The task here is to find the biaxial strain in the (110) plane at which Al2NiCu (P4/mmm) has a mean nearest-neighbour distance of 2.4062 Å, allowing 0.0050 Å either way. The calculations use MACE-MPA-0 in MACE. For this question, I am limited to -4.5, -3, -1.5 and 0 %.

At -3 % the calculation gives 2.4392 Å.

My result is too high at this point. Since stretching a crystal usually moves its atoms apart, the next setting should be -4.5 %. It gives 2.4030 Å. The result is close enough to the target, so I end the search after two runs.